# Among crystals of space group P4/mmm, a crystal with the right volume per atom

One of 10 crystals of space group P4/mmm is wanted with a volume per atom of 14.09 Å³, within 0.10 Å³. Candidates are calculated one at a time with LDA, using SIESTA 5.4.2. Each candidate comes with a known mean atomic mass, collected in the table below.

| candidate | mean atomic mass (u) |
|---|---|
| HfTiPb2O6 | 73.7 |
| Nb2SnPbO6 | 60.8 |
| Mn6AlSnC2 | 49.9 |
| Ti3In | 64.6 |
| Ba2NbFeO6 | 51.9 |
| BaNaTi2O6 | 35.2 |
| W2MoO9 | 50.6 |
| Al6Co5Rh | 46.6 |
| ZrInN2 | 58.5 |
| Ba2HfGeO6 | 62.2 |

Among crystals of space group P4/mmm, the mean atomic mass and the volume per atom tend to rise together in earlier results, so a higher mean atomic mass points to a larger volume per atom. This helps decide where to look. To start with, Al6Co5Rh is calculated and gives 11.26 Å³. The value lies below the target. A higher mean atomic mass is needed, and Ti3In, with 64.6 u, gives 17.12 Å³. A straight line through the last two results puts the target at a mean atomic mass of about 55.3 u. Of the crystals left, ZrInN2 comes closest with 58.5 u, and it gives 12.32 Å³. A linear estimate places the target at a mean atomic mass of around 60.7 u, so the next candidate is Nb2SnPbO6, whose mean atomic mass is 60.8 u. It gives 12.91 Å³. Since the value is below the target, the search moves to a crystal with a higher mean atomic mass, namely Ba2HfGeO6 (62.2 u), which gives 12.96 Å³. The search closes here with nothing found. The results so far, read together with the rule that guided each choice, place the wanted mean atomic mass between 62.2 u and 64.6 u. No candidate left to try lies in that range, and the closest any result came was Ba2HfGeO6's 12.96 Å³.